**Search over biaxial strain in the (001) plane for a given strain normal to the plane of Ta5NbC6 (Pmmm)**

The question addressed here is at which biaxial strain in the (001) plane the strain normal to the plane of Ta5NbC6 (Pmmm) comes to -1.126 %, allowing a deviation of 0.100 %. Calculations with PET-MAD-S 1.6, run in UPET, are used to answer it. The settings available for runs are -1.5, -0.75, +0.75 and +1.5 %, and each run uses exactly one of them.

The first run, at -1.5 %, gives 1.171 %. The value so far was too high, and since a crystal that is stretched in a plane usually gets thinner across it, the search moved to +0.75 %, which gave -0.565 %. A straight line through the last two runs reaches the target at about +1.48 %. The nearest available setting is +1.5 %, and the run there gives -1.116 %. This meets the target of -1.126 % within the tolerance, and the search stopped after three runs in total.